## Biaxial strain in the (100) plane required for a target volume per atom in ZrTi3O8 (Cm)

For ZrTi3O8 (Cm), the biaxial strain in the (100) plane is varied until the volume per atom is within 0.010 Å³ of 12.402 Å³. The runs use LDA in CP2K 2026.2. No runs can be made at settings other than 0, +0.8, +1.6 and +2.4 %.

At 0 %, the first calculation gives 12.209 Å³. So far the result is too low. It is known that stretching a crystal usually gives it more volume. This points to +0.8 % as the next setting, and it gives 12.305 Å³. Fitting a straight line to the last two results puts the target near +1.61 %. The run is made at +1.6 %, the nearest available setting, giving 12.399 Å³. This meets the target within the tolerance. The search ends after three runs.